### Finding the right pressure for a chosen volume per atom in ZrTiSiGe (Pm)

Calculations with LDA, run in Quantum ESPRESSO 7.5, are used here to find the pressure that brings the volume per atom of ZrTiSiGe (Pm) to 15.046 Å³ within 0.050 Å³. Here the choice is restricted: a run can be set up at 0, 3, 6, 9 and 12 GPa, but nowhere else.

The first run, at 0 GPa, gives 16.110 Å³. It is well established that pressure lowers the volume per atom. Given that the current value is too high, 6 GPa is the natural next choice, and it yields 15.530 Å³. By a linear estimate from the last two runs, the target lies near 11.0 GPa. The run at 12 GPa, the nearest setting available, gives 15.040 Å³. That is within the tolerance, so the search ends after three runs.

For reference, the following table collects each run from the account above, in the order it was done.

| pressure (GPa) | volume per atom (Å³) |
|---|---|
| 0 | 16.110 |
| 6 | 15.530 |
| 12 | 15.040 |